### Maximum zone-centre vibration frequency of Si (diamond) as a function of share of Si replaced by Sn

The runs below seek the share of Si replaced by Sn at which Si (diamond) has a maximum zone-centre vibration frequency of 322.24 cm⁻¹, within 5.00 cm⁻¹. All of them were carried out with PET-OMAD-S in UPET. Calculations in this data set can be run only at 0, 12.5, 62.5, 75 and 100 %, and no intermediate settings are available.

The search begins at 0 %, where the result is 505.98 cm⁻¹. The search began at one end of the settings, where the result turned out too high. Only one direction was left open after that, and the following run, at 12.5 %, gave 475.82 cm⁻¹. From a straight line through the previous two points, the target should lie at about 76 %. The run at 75 %, the closest setting available, returns 310.96 cm⁻¹. The results at 12.5 % and 75 % bracket the target. The next calculation is therefore done at 62.5 %, in between, and yields 323.35 cm⁻¹. With this the search was complete, since the result is within the tolerance. The interpolated setting for exactly 322.24 cm⁻¹ lies at about 63.6 %.